## Search over biaxial strain in the (001) plane for the Fermi velocity of Nb (bcc)

At which biaxial strain in the (001) plane does the Fermi velocity of Nb (bcc) reach 5.789 ×10⁵ m/s, within 0.008 ×10⁵ m/s? Calculations with LDA in SIESTA answer this. The available settings are limited to -1.5, -0.75, 0, +0.75 and +1.5 %.

The run at -1.5 % comes first and gives 5.817 ×10⁵ m/s. With the extreme setting, the first result was too high. The search therefore continued on the one remaining side with 0 %, which gave 5.788 ×10⁵ m/s. The value is close enough to the target, so no further run is needed. The search took two runs. Exactly 5.789 ×10⁵ m/s would follow at about -0.052 %, by interpolation between the runs.